### Tuning the strain normal to the plane of TaNb5C6 (P-6) by biaxial strain in the (0001) plane

For TaNb5C6 (P-6), we seek the biaxial strain in the (0001) plane giving a strain normal to the plane of -1.00 %, with a tolerance of 0.20 %, from SevenNet-0 calculations carried out in SevenNet 0.13.0. Calculations are available only at -2, -1, +1 and +2 %.

Starting at -1 %, we obtain 1.01 %.

The value so far is too high. Since a crystal that is stretched in a plane usually gets thinner across it, the next run used +1 %, which gave -0.96 %. This value falls within the tolerance, and no further runs are needed.